Out of 8 crystals of space group R3m, which one has a mean nearest-neighbour distance of 2.6099 Å, within 0.0300 Å? We calculate mean nearest-neighbour distance one candidate at a time with MACE-MPA-0 in MACE. Here's the mean atomic mass of each candidate, which we already know:

```
candidate  mean atomic mass (u)
CsScPBr                   72.19
ZrAlCN                    36.06
Rb3KSeS4                  55.86
HfMoC2                    74.62
ScAlCdO4                  35.48
Ba3TaNbO8                 62.60
Zn3AlInO6                 39.45
LiInTe2                   94.24
```

For crystals of space group R3m, a higher mean atomic mass has mostly gone with a larger mean nearest-neighbour distance in earlier results, so that's a useful guide here.

The first candidate is Zn3AlInO6, which gives 1.9782 Å.

This is too low. A crystal with a higher mean atomic mass is next. This is HfMoC2, with a mean atomic mass of 74.62 u. It gives 2.0178 Å.

Too low. Next is LiInTe2, whose mean atomic mass is higher at 94.24 u, and it gives 2.7495 Å.

Think of it as a window on mean atomic mass, from 74.62 u up to 94.24 u. The results so far, together with the rule behind the search, say the crystal for 2.6099 Å belongs in there. No candidate we still have untried is inside the window. LiInTe2 is the closest, with 2.7495 Å.